**Elastic constant C44 among crystals of space group R3 that contain oxygen**

The question addressed here is which of 9 crystals of space group R3 that contain oxygen has an elastic constant C44 of 25 GPa, within 2 GPa. The elastic constant C44 is calculated for one candidate at a time with SevenNet-0 in SevenNet. The table below lists the formation energy of every candidate, taken from earlier calculations.

| candidate | formation energy (eV/atom) |
|---|---|
| HfZn2PbO6 | -1.85 |
| Mg2GeSnO6 | -2.13 |
| MgZnSi2O6 | -2.45 |
| CsKPbH6O6 | -1.20 |
| BaCaScNbO6 | -3.09 |
| Cd2GeSnO6 | -1.46 |
| ScTiAlBiO6 | -2.59 |
| AlBi3O6 | -1.60 |
| Lu2ScAlO6 | -3.47 |

Prior results for crystals of space group R3 that contain oxygen suggest that the elastic constant C44 is mostly lower where the formation energy is higher, and the search makes use of this relation.

The initial candidate, BaCaScNbO6, gives a value of 62 GPa.

Because this value is above the target, the next calculation concerns AlBi3O6, whose formation energy is higher, at -1.60 eV/atom. It returns 23 GPa.

The result matches the target of 25 GPa, so this crystal is the one sought, found after two runs.